# Finding the strain along [110] under uniaxial stress that gives TiO2 (I4_1/amd) a chosen band gap

The question here is which strain along [110] under uniaxial stress brings the band gap of TiO2 (I4_1/amd) to 3.66 eV, with a tolerance of 0.01 eV. The runs were done with G0W0@PBEsol in VASP 6.6.1. Structure relaxation had been done separately, with PBEsol. Only the settings -2, -1, 0, +1 and +2 % are available for runs.

We start at 0 % and obtain 3.71 eV. Too high so far, and with one point the direction is unknown. The run at −1 % gives 3.74 eV. A straight line through the two latest results hits the target at about +1.7 %. The closest setting is +2 %, with a result of 3.62 eV. A linear estimate from the last two runs puts the target near +1.0 %. We run at +1 %, the closest setting available, and get 3.66 eV. That is within the tolerance, which ends the search after four runs.